The Fermi velocity of FeNiO2 (P4/mmm) is to be brought to 1.940 ×10⁵ m/s, within 0.005 ×10⁵ m/s, by adjusting the biaxial strain in the (001) plane. Each run is a PBEsol calculation in VASP. Results can be obtained at -2.25, -1.5, -0.75 and 0 % and at no other setting.

Starting at -0.75 %, one obtains 1.884 ×10⁵ m/s. Since the result is too low and its trend with the setting is not yet known, a further run follows at 0 %, with 1.837 ×10⁵ m/s. From the last two runs, a linear estimate puts the target at about -1.64 %. At -1.5 %, the nearest setting to this, the result is 1.911 ×10⁵ m/s. Linear estimation from the last two runs suggests -2.09 %. Taking the nearest available setting, -2.25 %, one obtains 1.939 ×10⁵ m/s. That result lies within the tolerance, and the search is complete.